The target is a density of 8.46 g/cm³ for Ni6SiGe (P4/mmm), to within 0.01 g/cm³. The setting varied is strain along [001] under uniaxial stress, and each run uses PET-OMat-S in UPET 0.3.1. The data cover the settings -2, -1, 0, +1 and +2 % and no others.

At 0 %, the starting point, the result is 8.52 g/cm³.

At this point the value is too high. From physics, stretching a crystal usually lowers its density, so +2 % comes next, with a result of 8.46 g/cm³.

That result meets the target of 8.46 g/cm³ within the tolerance, so no further runs are needed.